Goal: the strain along [0001] under uniaxial stress at which the Fermi velocity of MoC (WC type) reaches 5.879 ×10⁵ m/s, within 0.010 ×10⁵ m/s. Calculations use LDA in CP2K. Calculations can be done for -1, -0.5, 0, +0.5 and +1 % and for no other settings.

First setting 0 %. The value comes out as 5.757 ×10⁵ m/s.

This is too low. One run does not show which way to go, so a second run is made at −1 %. It gives 5.878 ×10⁵ m/s. The target was 5.879 ×10⁵ m/s. This result is within the tolerance. No further runs are needed.